At which pressure does the lattice parameter b of SiSn3O8 (Cmmm) come to 6.49 Å, within 0.01 Å? This question is addressed by rigid-ion Morse calculations performed with LAMMPS. Runs are available exclusively at 0, 5, 10, 15 and 20 GPa, and no intermediate settings were examined.

At 0 GPa, the first run returns 6.58 Å. The result to date is too high. It is established that pressure usually shortens the lattice parameters, so the search continues with 10 GPa, for which a value of 6.49 Å is obtained. The target is reproduced within the tolerance, and the search terminates at this point.